## A search by Young's modulus among crystals of space group P2/m

We search 9 crystals of space group P2/m for one whose Young's modulus equals 64.78 GPa within 8.00 GPa. Each candidate in turn gets a calculation with PET-OMAD-S in UPET 0.3.1. Earlier calculations provide the following values of the mean nearest-neighbour distance for the candidates.

```
candidate   mean nearest-neighbour distance (Å)
Li2ScTaS4                                  2.51
TiTaAl8                                    2.79
Y6ScAlN8                                   2.34
Al6Cu2Ir                                   2.49
Li2ScTaTe4                                 2.83
BaLaSi4                                    2.63
YAl2InN4                                   2.14
TaAsP                                      2.52
Li2ScTaSe4                                 2.64
```

Earlier results for crystals of space group P2/m show that those with a larger mean nearest-neighbour distance mostly have a lower Young's modulus, and this guides the choice of the next candidate.

We begin with YAl2InN4 and obtain 301.97 GPa. A larger mean nearest-neighbour distance should bring the value down, so we try BaLaSi4 (2.63 Å) and find 60.06 GPa. That matches the target of 64.78 GPa, and the search stops after two runs.